### Finding a crystal among point defects in crystals that contain zinc that has the wanted change in volume per atom

Question: which of 11 point defects in crystals that contain zinc reaches a change in volume per atom of −3.33 %, to within 0.20 %? Candidates are run one after another with LDA in SIESTA 5.4.2.

Here is the distance to the site's neighbours for each candidate, taken from earlier calculations.

| candidate | crystal structure | defect | mean distance to neighbours (Å) |
|---|---|---|---|
| Zn3CdSe2S2 | P3m1 | 8.33% In | 2.60 |
| Mg5ZnO6 | P2/m | 8.33% N | 2.10 |
| ZnSiN2 | R3m | 14.3% B | 1.44 |
| ZnGaInTe4 | I-4 | Li-doped, cell of 35 atoms | 2.70 |
| MgZnO2 | P3m1 | 16.7% Al | 1.87 |
| ZnIn4CdO8 | F-43m | 6.25% N | 2.15 |
| Zn3TeSeS | P3m1 | P-doped, cell of 24 atoms | 2.26 |
| ZnS | P6_3mc | 12.5% F | 2.17 |
| ZnTe | zinc blende | Zr-doped, cell of 32 atoms | 2.79 |
| Zn3HgSe2S2 | Amm2 | 12.5% Sb | 2.58 |
| MgZnSe2 | P3m1 | 5.56% Sb | 2.68 |

For point defects in crystals that contain zinc, earlier results point to a rule: a larger distance to the site's neighbours usually means a larger change in volume per atom. That guides the choice of candidates.

The search begins with Zn3CdSe2S2 with 8.33% In, at 2.97 %. The result is above the target, so the next candidate should have a smaller distance to the site's neighbours. ZnSiN2 with 14.3% B, with 1.44 Å, comes out at −3.19 %. That matches the target of −3.33 %, so the search ends here.